The question is which of 12 films with (110) faces has an ionisation energy of 5.553 eV, within 0.100 eV. The ionisation energy is calculated with PBE in GPAW 26.7.0, one candidate at a time. For each candidate the mean nearest-neighbour distance is known from earlier calculations and appears in the following table.

```
candidate	crystal structure	film	mean nearest-neighbour distance (Å)
AlAs(110)	–	12 Å, As at the surface	2.46
Li3As(110)	Fm-3m	6.5 Å	2.54
CdGeAs2(110)	I-42d	4.3 Å	2.45
SiO2(110)	I-4	6.3 Å	1.60
AlCuS2(110)	I-42d	7.5 Å	2.24
AlP(110)	zinc blende	13.6 Å	2.36
HfSiTe4(110)	Cmc2_1	3.8 Å	2.63
ZnS(110)	zinc blende	5.8 Å	2.30
HfSnO4(110)	I4_1md	4.8 Å	1.99
SrS(110)	rock salt	8.6 Å	2.89
ZnSe(110)	–	12 Å, Se at the surface	2.44
Al3PN2(110)	Cmc2_1	10.1 Å	1.96
```

For films with (110) faces, earlier results show that a larger mean nearest-neighbour distance mostly goes with a lower ionisation energy, and this guides the choice.

The first candidate is HfSnO4(110), with an ionisation energy of 7.780 eV. Since the result lies above the target, the next candidate should have a larger mean nearest-neighbour distance. The choice is HfSiTe4(110) (2.63 Å), giving 5.085 eV. Drawn through the last two results, a straight line meets the target at a mean nearest-neighbour distance of about 2.52 Å. Nearest among those left is Li3As(110), at 2.54 Å. It yields 4.144 eV. The rule of thumb fails for Li3As(110), whose result moved away from the target, so more than the mean nearest-neighbour distance is at work. The search goes on. Since the result is too low, AlCuS2(110) is taken next, with its smaller mean nearest-neighbour distance of 2.24 Å. It gives 5.526 eV. This is the crystal in question, and no further candidates need be examined.